Target: a density of 5.23 g/cm³ for GaAs (zinc blende), within 0.01 g/cm³. Calculations with PBEsol in Quantum ESPRESSO 7.5 search over strain along [110] under uniaxial stress. Only the settings -2.4, -1.2, 0, +1.2 and +2.4 % are available for runs.

The search starts at 0 % and gets 5.29 g/cm³. So far the result is too high, and stretching a crystal usually lowers its density. The search therefore moves to +1.2 %: 5.26 g/cm³. On a straight line through the last two points, the target lies at about +2.4 %. A run at the nearest setting, +2.4 %, gives 5.23 g/cm³. The result lies within tolerance, and the search is complete after three runs.

The runs above, in sequence:

| strain (%) | density (g/cm³) |
|---|---|
| 0 | 5.29 |
| 1.2 | 5.26 |
| 2.4 | 5.23 |